The task is to find the strain along [100] under uniaxial stress at which Ti4Si3Ge (P2/m) has a volume per atom of 15.15 Å³. A result within 0.01 Å³ counts. We use PBE in GPAW. We can only run the calculation at a fixed set of settings. These are -1.5, -0.75, 0, +0.75 and +1.5 %.

The first run is at -1.5 %. It gives 14.99 Å³. We are too low at the moment. Recall that stretching a crystal usually gives it more volume. This points us to 0 %, which gives 15.10 Å³.

Draw a straight line through the last two runs. It reaches the target at about +0.68 %. The nearest available setting is +0.75 %. It gives 15.15 Å³. That is within the tolerance, so the search ends.